At which biaxial strain in the (10-10) plane does the in-plane stress of Ta3V3GaGe (R3) reach −1.80 GPa, within 0.30 GPa? Calculations with PBEsol in VASP answer this. Only the settings -1.5, -0.75, +0.75 and +1.5 % are available for calculation.

At −1.5 %, the calculation returns −3.90 GPa. So far the result is too low, and physics points the way: more stretching needs more tensile stress. The search therefore tries +0.75 % and obtains 0.98 GPa.

A straight line through the last two runs reaches the target at about −0.53 %. The nearest available setting is −0.75 %, and it gives −1.64 GPa. This result lies close enough to the target of −1.80 GPa, and the search ends after three runs.